The question is which of 11 crystals that contain carbon has a bulk modulus of 179.3 GPa, within 9.0 GPa. It is answered by calculating the bulk modulus of the candidates one by one, with GFN1-xTB in tblite 0.8.0.

The mean nearest-neighbour distance of each candidate is known from earlier calculations and is listed in the following table.

| candidate | mean nearest-neighbour distance (Å) |
|---|---|
| Ti4VC5 (R-3m) | 2.1054 |
| SiGe2C5 (I-42m) | 1.7389 |
| Si4PbC5 (I-4) | 1.9579 |
| Si5Ge3SnC3 (Pm) | 2.0894 |
| TiV2C3 (Immm) | 2.0598 |
| Si4SnC3 (P3m1) | 1.9628 |
| Si5Ge4SnC2 (Cm) | 2.1565 |
| SiSnC8 (Cm) | 1.6338 |
| TiVC2 (Imma) | 2.0701 |
| GeC7 (P-43m) | 1.6467 |
| Ti5WC3 (Cm) | 2.0820 |

The choice of candidates can be guided by earlier results for crystals that contain carbon. In those, the bulk modulus was mostly lower when the mean nearest-neighbour distance was larger. A value of 230.0 GPa is obtained for SiGe2C5, the first candidate. A larger mean nearest-neighbour distance should bring the value down, so Si4PbC5 is chosen, with 1.9579 Å. Its result is 185.2 GPa. This result lies within the tolerance, and the search among the crystals is stopped here after two runs.